**Matching a wanted density within crystals of space group P-3m1**

Which of 14 crystals of space group P-3m1 has a density of 7.9 g/cm³, within 0.3 g/cm³? I worked through them one at a time with PBEsol calculations in VASP. I started from the mean atomic mass, which is known for all candidates:

| candidate | mean atomic mass (u) |
|---|---|
| NbAl2Ru3 | 75.01 |
| Ta2NbCo9 | 82.10 |
| As3Se2S | 69.13 |
| Ca2MgO3 | 25.41 |
| Ge2C | 52.42 |
| La2S3 | 74.80 |
| Ba2SrZrTi2O9 | 46.22 |
| Ho2SO2 | 78.78 |
| ScIn3O6 | 48.54 |
| CaHg2Sb2 | 136.96 |
| ZnNiTe2 | 94.82 |
| TaV2N3 | 54.14 |
| Cs2GeF6 | 50.27 |
| ZrSiO4 | 30.55 |

For crystals of space group P-3m1, earlier results show that those with a higher mean atomic mass mostly have a higher density, so I used that to guide the choice.

For Ca2MgO3, my first candidate, the density is 3.5 g/cm³.

The value is too low, so La2S3 is tried next for its higher mean atomic mass of 74.80 u. It gives 4.9 g/cm³.

That is too low. The next candidate has a higher mean atomic mass. It is ZnNiTe2, at 94.82 u, and it gives 7.8 g/cm³.

That matches 7.9 g/cm³, so this is the crystal I was after, found in three runs.